For InN (rock salt), we want an in-plane stress of 1.48 GPa (within 0.40 GPa) and ask which biaxial strain in the (001) plane gives it. Calculations with RPBE in GPAW were used to find out. The calculations could be done at -1.5, -0.75, +0.75 and +1.5 % only.

At −0.75 %, the result is −1.90 GPa.

Our current value is too low. From physics we expect that more stretching needs more tensile stress. Following that, we chose +0.75 %, and it gave 1.70 GPa.

That is within the tolerance, so the search stops here.

If we interpolate between our runs, the value would be exactly 1.48 GPa at roughly +0.658 %.